ZnHg2Te3 (C2): reaching a target volume per atom by varying the biaxial strain in the (001) plane

We vary the biaxial strain in the (001) plane for ZnHg2Te3 (C2). The goal is a volume per atom of 30.006 Å³, within 0.050 Å³. The calculations use RPBE+D3 in GPAW 26.7.0. Settings in between cannot be run. The allowed settings are -1, 0, +1 and +2 %.

We start at +1 %. The result is 30.697 Å³. The last result was too high. The next step follows from the fact that stretching a crystal usually gives it more volume. We therefore try 0 %. The run gives 30.355 Å³. The last two runs give a linear estimate of about −1.0 %. The nearest available setting is −1 %. There we get 30.006 Å³. This value is close enough to the target. No further runs are needed.